The question addressed here was at which pressure the volume per atom of TiAlW (P-6m2) would equal 15.623 Å³ to within 0.040 Å³. It was answered with PET-OMat-S calculations in UPET. The grid of settings comprised 0, 2.5, 5 and 7.5 GPa only.

The first run, at 0 GPa, gave 16.069 Å³. Because pressure lowers the volume per atom, and the result up to that point was too high, 2.5 GPa was chosen next. It gave 15.839 Å³. According to a linear estimate based on the last two runs, the target lay at about 4.8 GPa. The next run was therefore made at 5 GPa, giving 15.603 Å³. The result met the target of 15.623 Å³ within the tolerance, so no further runs were made.